# Adjusting biaxial strain in the (001) plane to reach a target mean nearest-neighbour distance for NiCu2Sn (Cmcm)

At which biaxial strain in the (001) plane does the mean nearest-neighbour distance of NiCu2Sn (Cmcm) come to 2.580 Å within 0.001 Å? This was determined from a series of PBE calculations performed with VASP. Runs are available at -1, -0.5, 0, +0.5 and +1 % and at no other settings.

Starting at 0 %, we obtain 2.588 Å.

The value obtained so far is too high. Since stretching a crystal usually moves its atoms apart, the next run was made at −0.5 %, which gives 2.584 Å.

A straight line through the last two runs reaches the target at about −1.00 %. The nearest available setting is −1 %, which gives 2.579 Å.

This meets the target within the tolerance, and the search is therefore complete.